# Share of V replaced by Mo needed for a given density of states near the Fermi level in V3Sn (Pm-3n)

Runs with r2SCAN in the unnamed plane-wave code are used to find the share of V replaced by Mo at which V3Sn (Pm-3n) reaches a density of states near the Fermi level of 1.27 states/eV per atom. A deviation of up to 0.01 states/eV per atom is accepted. The runs are limited to 0, 4.17, 8.33 and 16.67 %.

A run at 8.33 % comes first. It gives 1.14 states/eV per atom. Too low so far. To find the direction, we try 16.67 %. The result is 1.07 states/eV per atom. That step was in the wrong direction. A run on the other side, at 0 %, gives 1.27 states/eV per atom. This result meets the target. The search stops after three runs.